The aim is a minimum direct gap of 5.48 eV for BaClF (P4/nmm), within 0.01 eV, and the biaxial strain in the (001) plane needed for it is determined by calculation (PBE, VASP). Calculations can be carried out only at the following settings: 0, +0.8, +1.6 and +2.4 %.

A first run was made at 0 %, giving 5.44 eV. The first run used an extreme setting and gave too low a value. The search can therefore proceed in one direction only, and +1.6 % is selected next. The result is 5.51 eV. A linear estimate from the last two runs places the target near +0.91 %. The closest available setting is +0.8 %, where 5.48 eV was obtained. The result lies within the tolerance of the target, and no further runs are made. In total, three runs were required.